Search among point defects in crystals that contain selenium for a target change in volume per atom

Sought: a crystal among 10 point defects in crystals that contain selenium whose change in volume per atom is -1.36 %, within 0.10 %. The change in volume per atom is obtained with PBE+D3(BJ) in VASP, for one candidate at a time. The following table lists the candidates together with their distance to the site's neighbours, taken from earlier calculations.

```
candidate    crystal structure                                                             defect  mean distance to neighbours (Å)
BiSb3Se6                   R3m                                                           4.17% Br                            2.973
GaInTeSe                   R3m  I-doped, +1% biaxial strain in the (0001) plane, cell of 28 atoms                            2.925
Ga2In6Se5S3                 Pm                                                             20% Br                            2.818
Sn2Te2SeS                 P3m1                                                             25% Bi                            2.925
SeS                         P2                                                           8.33% Sb                            2.621
HfSeS                       Pm                                                             25% As                            2.718
Mo2TeSe2S                 P3m1                                         Sb-doped, cell of 36 atoms                            2.783
Sn3Se5S                   P3m1                                          P-doped, cell of 36 atoms                            2.608
W4TeSe7                   P3m1                                         Sb-doped, cell of 48 atoms                            2.748
TaW3Se4S4                 P3m1                                         Nb-doped, cell of 36 atoms                            2.513
```

Earlier results for point defects in crystals that contain selenium show that those with a larger distance to the site's neighbours mostly have a larger change in volume per atom. This was used to guide the choice of candidates.

1. The search begins with BiSb3Se6 with 4.17% Br, which gives 1.35 %.
2. Since the value is too high, a candidate with a smaller distance to the site's neighbours is chosen. SeS with 8.33% Sb (2.621 Å) gives -1.40 %.

The target of -1.36 % is matched within the tolerance by this crystal, and the search was closed after two runs.